Adjusting strain along [111] under uniaxial stress to obtain a given uniaxial stress for Si3SnC4 (P-43m)

Aim: the strain along [111] under uniaxial stress that brings the uniaxial stress of Si3SnC4 (P-43m) to 3.3 GPa, within 0.4 GPa. Method: GFN1-xTB in tblite 0.8.0. My calculations are restricted to the settings -1, -0.5, +0.5 and +1 %, so I cannot evaluate any value in between.

The first run, at −0.5 %, gives −1.8 GPa. The last run left the value too low. Given that more stretching needs more tensile stress, the next setting should be +0.5 %. With it I get 1.8 GPa.

Drawing a straight line through the last two runs puts the target at roughly +0.92 %. I take +1 %, the nearest available, and get 3.5 GPa. This is close enough to 3.3 GPa, so no further run is needed.